The formation energy of 10 crystals of space group P2_1/c is calculated one candidate at a time, with PBEsol in the unnamed plane-wave code, until one comes within 0.06 eV/atom of −3.15 eV/atom. The table below lists the volume per atom of each candidate as obtained in earlier calculations.

```
candidate  volume per atom (Å³)
Ca2SiO4                    13.3
Ca2SnO4                    15.1
ZrTiPb2O6                  12.9
PtI2                       31.8
ZrHfO4                     12.6
WO3                        13.7
ZrS2                       19.9
LuScAl2O6                  11.0
AlWO4                      10.1
Ca2GeO4                    14.1
```

In selecting candidates, use was made of the observation that crystals of space group P2_1/c with a larger volume per atom mostly have a higher formation energy, according to earlier results. The first calculation, for PtI2, yields a formation energy of −0.35 eV/atom. This result is too high, so a crystal with a smaller volume per atom is taken next: ZrHfO4, with 12.6 Å³. It gives −3.48 eV/atom. This result is too low, so a crystal with a larger volume per atom is taken next: Ca2SnO4, with 15.1 Å³. It gives −2.41 eV/atom. By a straight line through the last two points, the target corresponds to a volume per atom of about 13.4 Å³. Ca2SiO4, with 13.3 Å³, is the closest of the remaining crystals and gives −3.14 eV/atom. As the result lies within the tolerance, the search ended with this crystal.